Calculations with MACE-MPA-0 in MACE, done for one candidate at a time, are used to find which of 12 crystals that contain aluminium has a Debye temperature of 496.23 K, within 10.00 K. Known values of mean atomic mass for all candidates:

| candidate | structure | mean atomic mass (u) |
|---|---|---|
| LuScAl2O6 | P-3m1 | 37.0 |
| AlNO4 | I-4 | 17.5 |
| AlB3Sb2As2 | Pm | 56.6 |
| Al5Ni2CuPtIr | Cm | 70.3 |
| Al2CoRu | I4mm | 53.5 |
| Al8CoNi7 | Pmmm | 42.9 |
| La5AlO9 | R3 | 57.7 |
| Al2Ga4P3N3 | Cm | 39.0 |
| ScZn4AlO7 | P6_3/mmc | 34.3 |
| Y3Sc2AlN6 | Cm | 39.0 |
| Ba2TaAlO6 | P4/mmm | 57.9 |
| Al6Cu5Ir | Pmmm | 56.0 |

Guiding the choice is a trend seen in earlier results for crystals that contain aluminium: a higher mean atomic mass mostly goes with a lower Debye temperature. First comes Al6Cu5Ir, whose Debye temperature comes out as 317.89 K. Since the result is too low, the next candidate has a lower mean atomic mass. ScZn4AlO7, with 34.3 u, gives 498.02 K. That is close enough to 496.23 K, so the search stops after two runs.